Picking one of the crystals of space group Pmn2_1 by its band gap

We look for a band gap of 3.530 eV, within 0.100 eV, among 12 crystals of space group Pmn2_1. The band gap is calculated with HSE06 in VASP, one candidate at a time. The crystal structures were relaxed beforehand with a different method, PBEsol. The mean atomic mass is already known for every candidate. Here it is:

```
candidate	mean atomic mass (u)
FeSbI	101.5
Ni4SiGe	55.9
HfWO5	63.2
Zn2SeS	60.4
Zr2SiPb	104.4
MgZnO2	30.4
GaAlAs2	61.6
SiGe3	61.5
GeSnO4	42.6
RuTeSe	102.5
Al2AsP	40.0
MgCu2SiSe4	61.9
```

Earlier results for crystals of space group Pmn2_1 link the two properties the opposite way: a higher mean atomic mass mostly comes with a smaller band gap. This holds for crystals of space group Pmn2_1, and we use it to guide the choice. We start with Zr2SiPb. The result is 0.000 eV. The result is too low. We move to a lower mean atomic mass and take MgZnO2 (30.4 u). It gives 3.574 eV. This is the crystal we were looking for.